Which of 13 crystals of space group P-3m1 has a longitudinal speed of sound of 6.669 km/s, to within 0.200 km/s? The longitudinal speed of sound is calculated for one candidate after another with SevenNet-l3i5 in SevenNet 0.13.0. From earlier calculations, volume per atom is already known for each candidate:

```
candidate   volume per atom (Å³)
ScGa2InO6                  11.64
SrCa2Sb2                   36.50
Al2Mo4CN                   13.27
HfV2C3                     10.12
Al2GaInO6                  10.57
ScGa2InSe6                 26.21
Sr3HfTi2O9                 12.89
CoAgAs2                    17.31
MnCo9Pt2                   11.63
Ba3HfTi2O9                 13.68
Gd8SeS3O8                  17.61
AlIn2Cu3O6                 12.81
Ba8S7O                     31.85
```

Guiding the choice is a rule from earlier results for crystals of space group P-3m1: as volume per atom rises, longitudinal speed of sound mostly falls.

A first calculation on Sr3HfTi2O9 yields 7.034 km/s. Since the result is above the target, Ba3HfTi2O9 is chosen next for its larger volume per atom of 13.68 Å³. Its result is 6.536 km/s. That matches 6.669 km/s closely enough, so the search stops after two runs.